The target is an electron affinity of 4.461 eV for WMo2S6 (single layer), within 0.030 eV. The setting to vary is biaxial strain in its plane. Each run uses PBE in Quantum ESPRESSO. The settings at which a calculation may be performed are restricted to 0, +1.2, +2.4 and +3.6 %.

Start at 0 %. The result is 4.254 eV. An end setting was tried first, and the value was too low. The remaining settings all lie on one side of it. Next comes +2.4 %, which gives 4.624 eV. A linear estimate from the last two runs points to about +1.3 %. The run at +1.2 % is the nearest possible. Its value is 4.443 eV. The value is close enough to the target. No further runs are needed.

The table shows each run in turn. The first row is the first run made.

```
strain (%)  electron affinity (eV)
0                            4.254
2.4                          4.624
1.2                          4.443
```